The task is to find one of 12 crystals that contain silicon whose minimum direct gap is 4.11 eV, within 0.20 eV. The minimum direct gap is obtained from calculations with WC in Quantum ESPRESSO, made for a single candidate at a time. Before these calculations were made, the structures had been relaxed with a different method, PBEsol.

The table below lists the mean atomic mass, already known, for each of the candidates.

```
candidate  structure  mean atomic mass (u)
TiSiC2           R3m                  25.0
SiO2          C222_1                  20.0
Sc2ZnSiO6     P2_1/c                  27.9
SiGeO4          Cmmm                  27.5
SiGeO4       P-42_1m                  27.5
Si5GeN8           Cc                  23.2
Si2PbC3         P3m1                  49.9
SiGe            P3m1                  50.4
SiO2           P2_13                  20.0
SiGe              Pm                  50.4
Si3SnO8         P3m1                  27.6
KGaSiO4         P6_3                  28.7
```

Earlier results for crystals that contain silicon show that those with a higher mean atomic mass mostly have a smaller minimum direct gap. This guides the choice among the candidates.

We begin with SiGe (Pm), for which the calculation gives 0.36 eV. Since the result falls short of the target, we turn to a lower mean atomic mass and take SiGeO4 (P-42_1m), with 27.5 u, which gives 2.94 eV. As the last result is too low, we move to SiO2 (C222_1), whose mean atomic mass is lower at 20.0 u, and obtain 5.70 eV. A straight line through the last two results puts the target at a mean atomic mass of about 24.3 u. Of the candidates left, TiSiC2 comes nearest, with 25.0 u, and it gives 1.36 eV. On a linear estimate from the last two results, the target corresponds to a mean atomic mass of roughly 21.8 u. The closest remaining candidate is Si5GeN8, at 23.2 u, which yields 4.20 eV. That agrees with 4.11 eV within the tolerance, so this crystal is the one we were looking for.